Among 8 lead-doped crystals that contain nickel, a crystal is sought whose change in volume per atom equals 3.212 %, within 0.100 %. Each candidate is calculated in turn with PBE in VASP.

Values of the distance to the site's neighbours, taken from earlier calculations, are shown for every candidate in the table.

```
candidate,crystal structure,defect,mean distance to neighbours (Å)
CrNiAs,P-62m,"Pb-doped, cell of 27 atoms",2.63
NiSb2,Pnnm,"Pb-doped, cell of 24 atoms",2.78
ScNiSb,half-Heusler,"Pb-doped, cell of 24 atoms",2.71
Ni2CuSn,Amm2,"Pb-doped, cell of 32 atoms",2.73
LiVNiO4,Cmcm,"Pb-doped, cell of 28 atoms",2.40
AlNi,CsCl type,"Pb-doped, cell of 32 atoms",2.64
AlNiCuAg,F-43m,"Pb-doped, cell of 32 atoms",2.75
GaNi,CsCl type,"Pb-doped, cell of 32 atoms",2.68
```

Among lead-doped crystals that contain nickel, a larger distance to the site's neighbours has mostly gone with a smaller change in volume per atom in earlier results. The choice of candidate follows this.

The first candidate is Pb-doped CrNiAs, with a calculated change in volume per atom of 3.460 %. Because the last result is too high, Pb-doped GaNi is chosen next for its larger distance to the site's neighbours, 2.68 Å. It yields 3.270 %. That crystal meets the target of 3.212 %, and the search stops here.